Finding the pressure that gives K2ScTlBr6 (Fm-3m) a target minimum direct gap

Target: a minimum direct gap of 2.578 eV for K2ScTlBr6 (Fm-3m), to within 0.070 eV, by varying the pressure. Calculations were done with WC in ABINIT 10.8.3. Before the calculations, the structures were relaxed using PBEsol. We can carry out calculations at 0, 2, 4 and 8 GPa, and at no other settings.

The first run, at 0 GPa, gives 2.724 eV.

Starting from an extreme setting gave a value above the target. That leaves only the settings on one side, and 2 GPa comes next, at 2.370 eV. 2.578 eV falls between the results for 0 GPa and 2 GPa, two adjacent settings, but neither result is within the tolerance, so no setting qualifies. The best is 0 GPa, with 2.724 eV. A straight line between them meets the target at roughly 0.8 GPa.